Question: what biaxial strain in the (0001) plane gives SiC (P3m1) an in-plane stress of 11.6 GPa, within 1.0 GPa? Runs at several settings with PET-MAD-S 1.6 in UPET 0.3.1 answer it. The calculations are limited to -2.4, -1.2, +1.2 and +2.4 %, and no other settings are possible.

At -1.2 % the result is -6.9 GPa.

So far the result is too low. From physics we know that more stretching needs more tensile stress. Following that, the next run is at +2.4 %, which gives 12.1 GPa. With this, the target 11.6 GPa is met within the tolerance. The search is complete.